This section describes a search among 13 crystals of two elements for one whose maximum zone-centre phonon frequency without LO shift equals 421 cm⁻¹, within 30 cm⁻¹. Each candidate is calculated individually with MACE-MPA-0 in MACE. Earlier calculations provide the volume per atom for every candidate, as summarised in the following table.

```
candidate         volume per atom (Å³)
Co7W (Pmm2)                     11.389
Ta5Co11 (P4mm)                  12.768
CaB6 (Pm-3m)                    10.058
Fe3Cu5 (P4mm)                   12.022
InAu2 (P6_3/mmc)                19.809
InC (P6_3/mmc)                  16.793
Co5Pd2 (C2/m)                   12.355
V3Re7 (P3m1)                    14.792
Ni7Si4 (P-6m2)                  11.588
AgH (wurtzite)                  11.468
In3Ag2 (P-3m1)                  23.753
PtRu7 (P-6m2)                   14.068
Si3P4 (P-43m)                   18.921
```

For crystals of two elements, previous results indicate that the maximum zone-centre phonon frequency without LO shift is mostly lower where the volume per atom is larger. The next candidate is chosen on this basis. Co5Pd2 is taken as the first candidate. The calculated maximum zone-centre phonon frequency without LO shift is 240 cm⁻¹. The value lies below the target. The search therefore moves to CaB6, whose volume per atom of 10.058 Å³ is smaller, and obtains 1257 cm⁻¹. A straight line through the last two results places the target at a volume per atom of about 11.946 Å³. Of the remaining candidates, Fe3Cu5 comes closest, at 12.022 Å³, and gives 216 cm⁻¹. From the last two results, a linear estimate indicates a volume per atom of approximately 11.635 Å³. The next candidate is therefore Ni7Si4 (11.588 Å³), with the result 399 cm⁻¹. This is the crystal that was sought, and the search concludes here.